We have 11 crystals of space group I4mm that contain tin, and we want the one whose mean nearest-neighbour distance comes to 2.53 Å, give or take 0.03 Å. Each candidate gets its own PBEsol calculation in VASP 6.6.1. The mean atomic mass is known for each crystal on the list:

```
candidate,mean atomic mass (u)
WSnS5,66
WSnO5,55
BaCuSnO4,55
MgSnPbS3,74
WSnSe5,100
NiCu2AuSn2,103
CdSnPbS3,89
Cs2SnBrCl5,71
ZrGe2SnO6,45
SnPbTeO2,97
InCu2AuSn2,113
```

Earlier results give a useful rule for crystals of space group I4mm that contain tin: where the mean atomic mass is higher, the mean nearest-neighbour distance is mostly larger as well. We let this guide the choice. Starting with InCu2AuSn2, the mean nearest-neighbour distance is 2.71 Å. The result exceeds the target, so a lower mean atomic mass is needed. SnPbTeO2 has 97 u and gives 2.42 Å. Linearly, the last two results point to a mean atomic mass near 103 u. The closest candidate still open is NiCu2AuSn2 at 103 u, which gives 2.55 Å. This is the one, so we stop the search here.